Among 10 crystals of space group P4/mmm, a crystal with a maximum zone-centre phonon frequency without LO shift of 236.07 cm⁻¹ ± 20.00 cm⁻¹ is sought. Candidates are calculated one after another using CP2K at the rev-vdW-DF2 level. The table below lists the bulk modulus of the candidates, as determined in earlier calculations.

| candidate | bulk modulus (GPa) |
|---|---|
| TiNbCN | 297.90 |
| K3BaSe2I | 18.72 |
| HfNbCN | 291.66 |
| K3BaSe2Br | 19.68 |
| HfTaGe2 | 132.37 |
| ZrTiC2 | 234.97 |
| TiAlC2 | 217.13 |
| HfTaC2 | 295.39 |
| CaYSbS | 58.67 |
| K3BaSe2Cl | 20.34 |

In earlier results for crystals of space group P4/mmm, the bulk modulus and the maximum zone-centre phonon frequency without LO shift mostly rise together: a higher bulk modulus goes with a higher maximum zone-centre phonon frequency without LO shift. This trend is used in selecting the next candidate.

TiNbCN was calculated first and yielded 596.19 cm⁻¹.

To bring the value down, the search moved to a lower bulk modulus: HfTaGe2, with 132.37 GPa, gave 249.46 cm⁻¹.

The result lies within the tolerance, and the crystal is taken as the one that was looked for.